# Which of the crystals of space group Amm2 that contain nitrogen has the longitudinal speed of sound we are after?

This example shows how to search 11 crystals of space group Amm2 that contain nitrogen for a longitudinal speed of sound of 6.34 km/s, to within 0.07 km/s, by calculating the longitudinal speed of sound of one candidate at a time with r2SCAN in the unnamed code. The following table gives the mean atomic mass of each candidate. These values are already known.

```
candidate,mean atomic mass (u)
Ta2NbCN2,82
Ta5Nb3N8,81
HfTi3N2,58
Zr5HfAl2N2,72
Hf3Ta5N8,97
TiPN3,24
Ta2MoCN2,83
Ta5V3N8,73
Ta5Mo3N8,82
ZrTi3N2,44
Zr3Ta5N8,81
```

A helpful pattern from earlier results on crystals of space group Amm2 that contain nitrogen is that a higher mean atomic mass usually comes with a lower longitudinal speed of sound. We follow it when choosing. We start with ZrTi3N2, whose longitudinal speed of sound comes out as 8.11 km/s. That is too high, so we pick a crystal with a higher mean atomic mass: Ta2MoCN2, whose mean atomic mass is 83 u. It gives 6.87 km/s. Since the value is too high, we look for a higher mean atomic mass. Hf3Ta5N8 has 97 u, and its result is 6.30 km/s. This is within the tolerance, so this crystal is the one we were looking for.